## Finding the biaxial strain in the (001) plane at which BaGa2As2 (P2_1/c) reaches a target density

We want to know at which biaxial strain in the (001) plane the density of BaGa2As2 (P2_1/c) comes to 5.15 g/cm³, allowing 0.01 g/cm³ either way. PBE calculations in GPAW will tell us. Keep in mind that runs exist for -1.2, 0, +1.2 and +2.4 % only.

The first run, at +1.2 %, gives 5.21 g/cm³. At this point the result is too high, and stretching a crystal usually lowers its density. The search therefore continues with +2.4 %, which yields 5.15 g/cm³. This is within the tolerance, so the search ends here.